The question here concerns AlGaO3 (Cm): what biaxial strain in the (100) plane brings its volume per atom to 9.798 Å³, give or take 0.010 Å³? Calculations with PBEsol, carried out in VASP 6.6.1, provide the answer. Runs can be made at -2.4, -1.6, -0.8 and 0 %, but not at values in between or beyond these.

Starting at 0 %, we obtain 10.002 Å³. The result up to this point is too high. It is known that stretching a crystal usually gives it more volume, so the setting has to be shifted accordingly, and with -0.8 % the calculation gives 9.938 Å³. If the last two results are joined by a straight line, the target falls at about -2.55 %. The closest setting on offer is -2.4 %, which gives 9.798 Å³. This lies within the tolerance of the target, so the search ends here.